Using PBE in the unnamed code, we search for the isotropic strain at which the shortest interatomic distance of HfSi2 (Cmcm) comes to 2.49 Å, allowing a deviation of 0.01 Å. Our calculations admit no settings other than -2.96, -1.21, 0 and +4.33 %.

A first calculation at −2.96 % returns 2.37 Å. So far the value is too low. Given that stretching the lattice lengthens the bonds, the search turns to −1.21 %, where the calculation yields 2.40 Å. Drawing a straight line through the last two results, we expect the target at about +4.0 %. The nearest setting we can use is +4.33 %, which yields 2.49 Å. That meets the target: at +4.33 % the value is 2.49 Å, after three runs.